# Searching crystals of space group Pm for a given density

Candidates: 15 crystals of space group Pm. Target density: 10.3 g/cm³, within 0.3 g/cm³. Method: SevenNet-l3i5 in SevenNet 0.13.0, one candidate at a time.

The table below gives the known mean atomic mass of each candidate.

```
candidate    mean atomic mass (u)
TaNbSb2O10                     48
V2WCN2                         54
Ta2WCN2                        98
Ti4PtSi3                       59
Ni3PtSiGe3                     77
MnFe3Co4P4                     49
Ni2Pd2Si3Ge                    61
NiCu8Ag6Pt                     88
Zr4S5O3                        48
HfGeSn2O8                      51
HfTa3Mn2Sb2                   134
CeHf3Si4                       98
Y2AlGaN4                       41
Mg2Zn2Se3S                     56
Nb2WCN2                        68
```

Earlier results for crystals of space group Pm show a trend. Those with a higher mean atomic mass mostly have a higher density. This guides the choice. The first candidate is Nb2WCN2. Its density comes out at 9.7 g/cm³. The value lies below the target. A candidate with a higher mean atomic mass is needed. Ni3PtSiGe3, at 77 u, gives 9.1 g/cm³. The result for Ni3PtSiGe3 moved away from the target. This goes against the rule of thumb. The mean atomic mass alone does not decide the outcome. As the value falls short of the target, a crystal with a higher mean atomic mass is chosen next. This is NiCu8Ag6Pt, at 88 u, and the result is 10.1 g/cm³. This crystal fits the requirement. No further candidates are needed.